# A target defect formation energy among carbon interstitials in crystals that contain carbon

The aim is to find, among 10 carbon interstitials in crystals that contain carbon, one with a defect formation energy of 1.174 eV to within 0.200 eV. Each candidate was calculated in turn with PBEsol in GPAW.

The maximum shift of a host atom of each candidate is already known from earlier calculations:

```
candidate  crystal structure                                                                       defect  max. shift of a host atom (Å)
C                    diamond                                             C interstitial, cell of 55 atoms                           0.63
Ge7C                    P3m1                                             C interstitial, cell of 33 atoms                           0.75
MoSiC2                P6_3mc                                             C interstitial, cell of 33 atoms                           0.69
SnC                   P6_3mc                                             C interstitial, cell of 37 atoms                           0.60
Si5C                    Imm2                                             C interstitial, cell of 31 atoms                           0.68
TiSi4C5                  R3m                                             C interstitial, cell of 41 atoms                           0.37
SiC5                    P3m1  C interstitial, +0.75% biaxial strain in the (0001) plane, cell of 55 atoms                           0.47
Hf4BC3                 Pm-3m                                             C interstitial, cell of 33 atoms                           2.21
Si5SnC6                   Cm                                             C interstitial, cell of 25 atoms                           0.51
SiC                     P3m1                                             C interstitial, cell of 41 atoms                           0.64
```

For carbon interstitials in crystals that contain carbon, earlier results show that a larger maximum shift of a host atom mostly goes with a lower defect formation energy. The choice of candidate follows this.

The first candidate is the C interstitial in TiSi4C5, with a defect formation energy of 1.481 eV.

The value is too high, so the next candidate, the C interstitial in SiC5, has a larger maximum shift of a host atom (0.47 Å). It yields 4.591 eV.

The C interstitial in SiC5 does not follow the rule of thumb: its result lies further from the target, so the maximum shift of a host atom alone is not enough. We continued. Since we're above the target, we try the C interstitial in Ge7C, with its larger maximum shift of a host atom of 0.75 Å. It gives 1.053 eV.

That identifies the crystal sought, and no further candidates are needed.